Which of 14 crystals of space group P3m1 that contain chlorine has a band gap of 3.097 eV (tolerance 0.200 eV)? Candidates are evaluated sequentially with PBE+D3(BJ) in Quantum ESPRESSO.

The following table lists the known mean atomic mass of each candidate.

| candidate | mean atomic mass (u) |
|---|---|
| InAuAsCl | 105.5 |
| Li2CuBr2Cl | 45.4 |
| Cu2SbCl | 71.1 |
| Zn3CdBr2Cl6 | 56.8 |
| CuSbPCl | 62.9 |
| CdHgAsCl | 105.8 |
| Zn2PCl | 49.3 |
| ZnCdBrCl3 | 60.7 |
| In4I3Cl | 109.4 |
| Li4I3Cl | 55.5 |
| Mg2BrCl3 | 39.1 |
| Cd2BrCl3 | 68.5 |
| ZnCdNCl | 56.8 |
| ZnPbNCl | 80.5 |

Earlier results for crystals of space group P3m1 that contain chlorine show that a higher mean atomic mass mostly accompanies a smaller band gap. This trend guides the choice of candidates.

The first calculation, for Mg2BrCl3, yields 4.613 eV. This is above the target, so the next candidate has a higher mean atomic mass: ZnCdBrCl3, with a mean atomic mass of 60.7 u. It gives 3.107 eV. This is the crystal that was sought, and the search ends.